**Searching among crystals with the fluorite structure that contain oxygen for a crystal with a given band gap**

I search 16 crystals with the fluorite structure that contain oxygen for a band gap of 4.407 eV, allowing 0.100 eV. One candidate at a time, I compute the band gap with PBEsol in VASP 6.6.1.

Earlier calculations give the formation energy of each candidate, as listed below.

```
candidate  formation energy (eV/atom)
HfO2                           −3.619
CO2                             2.105
RuO2                           −0.989
MoO2                           −1.777
ZrO2                           −3.523
SnO2                           −1.556
CeO2                           −3.555
TiO2                           −2.914
VO2                            −2.170
CrO2                           −1.743
BaO2                           −1.147
TcO2                           −1.283
IrO2                           −0.509
SiO2                           −1.762
ThO2                           −4.018
GeO2                           −1.127
```

In earlier results for crystals with the fluorite structure that contain oxygen, the band gap is mostly smaller when the formation energy is higher. This tells me which candidate to try.

The first candidate is ZrO2. Its band gap is 3.317 eV.

The result is below the target. Next I try ThO2, whose formation energy is lower (−4.018 eV/atom), and obtain 4.427 eV.

This crystal is the answer, and I need no further candidates.